### Search over biaxial strain in the (111) plane for a target in-plane stress in CaO (rock salt)

This search aimed to find the biaxial strain in the (111) plane that brings the in-plane stress of CaO (rock salt) to -1.68 GPa, within 0.30 GPa. All runs used SevenNet-l3i5 in SevenNet 0.13.0. Only the settings -1.6, -0.8, +0.8 and +1.6 % were available for the runs.

The first run, at +1.6 %, gave 3.33 GPa.

Because more stretching needs more tensile stress and the last result was too high, the next setting followed directly: -0.8 %. Its run gave -1.78 GPa. With that, the target was met and the search was closed.